Using VASP and r2SCAN, we sought the biaxial strain in the (001) plane at which the volume per atom of AlB2N3 (P-4m2) comes to 7.32 Å³, with a tolerance of 0.01 Å³. We can run at 0, +0.5, +1 and +1.5 % and at no other setting.

The run at 0 % comes first and gives 7.26 Å³.

The current value is too low. Stretching a crystal usually gives it more volume, so +0.5 % is the next choice, and it gives 7.32 Å³.

The target, 7.32 Å³, is met within tolerance, and the search ends.